We search for the biaxial strain in the (0001) plane that brings the phonon-limited electron mobility at 300 K in the strained plane of ZnO (wurtzite) to 333.63 cm²/(V s) within 1.00 cm²/(V s), using PBEsol in Quantum ESPRESSO. For the mobility, the bands were fitted to HSE06 in VASP, and the electron–phonon couplings come from a GGA in Quantum ESPRESSO. Runs are available at -2.25, -1.5, -0.75 and 0 % and at no other setting.

The search begins at 0 %, which gives 337.62 cm²/(V s).

With the first run at an end setting already too high, the search continues in the one direction left open. It tries −1.5 % and obtains 326.11 cm²/(V s).

The linear estimate from the last two runs points to about −0.52 %, so we run at −0.75 %, the closest available setting. It yields 333.67 cm²/(V s).

This falls inside the tolerance, and no further run is needed.